Among 8 crystals that contain aluminium, the aim was to find one with a Young's modulus of 105.9 GPa within 7.0 GPa. The Young's modulus was calculated for one candidate at a time with MACE-MPA-0 in MACE 0.3.16.

For each candidate, the volume per atom was already available from earlier calculations and is listed here.

\begin{tabular}{lrr}
\hline
candidate & structure & volume per atom (Å³) \\
\hline
Zr4Al2CO & P-31m & 16.8 \\
Ti2NbAl9 & C2/m & 15.5 \\
Ta6AlSiC4 & P-6m2 & 12.9 \\
AlGaCu2O4 & C2/m & 10.9 \\
Al5Ga3As7P & Cm & 23.1 \\
MgAlNi6C2 & P4/mmm & 10.9 \\
AlIn3SbAsP2 & Cm & 27.8 \\
Al4BiSb3 & Pmm2 & 30.7 \\
\hline
\end{tabular}

Earlier results for crystals that contain aluminium had shown a tendency for those with a larger volume per atom to have a lower Young's modulus, and the search made use of this. A first calculation for Ti2NbAl9 yielded a Young's modulus of 232.1 GPa. As the last result was too high, the search moved to a larger volume per atom and took Al5Ga3As7P (23.1 Å³), giving 93.1 GPa. As the last result was too low, the search moved to a smaller volume per atom and took Zr4Al2CO (16.8 Å³), giving 169.9 GPa. The search ended without a match. From the results obtained and the rule that guided the search, the volume per atom of the wanted crystal was expected to lie between 16.8 Å³ and 23.1 Å³, but none of the untried candidates fell in that range. The closest result was that of Al5Ga3As7P, at 93.1 GPa.